Search for a target electron affinity among sheets that contain sulfur

Using PBE in GPAW with local orbitals, the electron affinity is calculated for candidates from a set of 16 sheets that contain sulfur, one after another, until one reaches 3.553 eV within 0.100 eV.

The table below lists the band gap of each candidate, taken from earlier calculations.

```
candidate   band gap (eV)
ZrSnSe2S2             0.0
GeS                   1.8
In6TeSe3S2            1.5
Pb4S3O                1.0
Sc4Te2Se3S            0.5
Al6TeSe3S2            2.0
Sb4Te2Se3S            0.5
Zr4Se7S               0.4
PbS                   1.5
ZrTi3S8               0.2
WMoS4                 1.7
Hf4Se7S               0.6
Ga6TeSe3S2            2.0
Bi4Te2Se3S            0.8
ZrHf3S8               1.2
Sb2S3                 1.3
```

Among sheets that contain sulfur, a larger band gap has mostly gone with a smaller electron affinity in earlier results, and the search makes use of this.

The first calculation is made for ZrSnSe2S2 and yields 6.191 eV.

The value exceeds the target. The next choice is WMoS4, which has a larger band gap of 1.7 eV, and the calculation gives 4.155 eV.

The result lies above the target, so the search turns to Al6TeSe3S2, whose band gap of 2.0 eV is larger. Its calculated value is 3.567 eV.

That result is within the tolerance, so this is the crystal that was sought.